To find out which pressure brought the band gap of Ca2LiLaTi4O12 (I4/mmm) to 2.00 eV (within 0.01 eV), I did a series of calculations in VASP 6.6.1 with LDA. The set of settings open to calculation was 0, 4, 8 and 16 GPa, and nothing else.

I started at 0 GPa, which gave 1.90 eV. The result from the first run, made at an end setting, was too low. Because no setting existed past that end, the search could only continue in one direction, and 4 GPa gave 1.92 eV.

A straight line through the last two runs reached the target at about 20.0 GPa. The nearest available setting was 16 GPa, which gave 1.99 eV. That matched the target of 2.00 eV within the tolerance, so I stopped.